# Strain along [1-100] under uniaxial stress as a control on the minimum direct gap of ZnS (R3m)

At which strain along [1-100] under uniaxial stress would the minimum direct gap of ZnS (R3m) come to 3.413 eV, within 0.008 eV? We answered this with HSE06 runs in the unnamed plane-wave code. All structures had first been relaxed with r2SCAN. The search was limited to the settings for which runs were possible, namely -4.5, -3, -1.5 and 0 %.

A first run at 0 % gave 3.437 eV. With the first run at one end of the range and its value too high, the remaining settings all lay on one side. We ran -1.5 % next and obtained 3.397 eV. No setting met the tolerance. The target of 3.413 eV lay between the results for -1.5 % and 0 %, which are neighbouring settings, but neither was close enough. The closest was -1.5 %, at 3.397 eV, and a straight line between the two results reached the target at about -0.9 %.